At which biaxial strain in the (001) plane does the density of GaAs (zinc blende) reach 4.85 g/cm³, within 0.01 g/cm³? We answer this with GFN1-xTB calculations in tblite. We can only run the calculation at the following settings: -1.5, 0, +1.5 and +3 %.

Our first calculation is at 0 %. It gives 4.99 g/cm³. At this point the value is too high. Recall that stretching a crystal usually lowers its density. Following this, we move to +3 %, which gives 4.85 g/cm³. Since this lies within the tolerance, we stop here.